The volume per atom of Ta3NbO10 (Pm) as a function of biaxial strain in the (001) plane: work so far

Using PET-MAD-S 1.6 in UPET, we search for the biaxial strain in the (001) plane that brings the volume per atom of Ta3NbO10 (Pm) to 13.96 Å³, accepting any result within 0.03 Å³. We can run the calculation at -1.6, -0.8, 0, +0.8 and +1.6 %, but not at settings between these values.

A first run at -0.8 % yields 13.72 Å³. Our current value was too low. Physics helps here: stretching a crystal usually gives it more volume. That fixes the side of the next setting, 0 %, and the run there gave 13.84 Å³.

A straight line through the last two runs reaches the target at about +0.80 %. The nearest setting available is +0.8 %, and it gives 13.97 Å³. The value is within the tolerance, and we stopped the search at this point, after three runs in total.